Among 12 crystals of space group P3m1, the task is to find one with a minimum direct gap of 2.3 eV, within 0.1 eV. Candidates were run with mBJ in VASP, one by one. Structures were relaxed with PBEsol first, and the properties were then calculated on those fixed structures with a different method.

The table below gives the mean atomic mass of each candidate, which is known beforehand.

```
candidate   mean atomic mass (u)
AlIn3N4                       53
Al3AsP2                       36
HfHgCO                       102
ScGa2InO6                     40
Al4InBN6                      26
AlBPN                         21
Al3GaSb4                      80
ScAl2In3N6                    44
ZnHgSe2                      106
Mg2TeS                        52
ZnCdTeSe                      96
Cd3Te2Se                     112
```

Within crystals of space group P3m1, the mean atomic mass and the minimum direct gap have mostly moved in opposite directions in earlier results: a higher mean atomic mass, a smaller minimum direct gap. That helps decide where to look.

1. First in line is Al4InBN6. Its minimum direct gap is 1.8 eV.
2. The result lies below the target. We therefore moved to a lower mean atomic mass and tried AlBPN (21 u), which gives 2.3 eV.

This crystal is the one we were looking for, so the search stops here.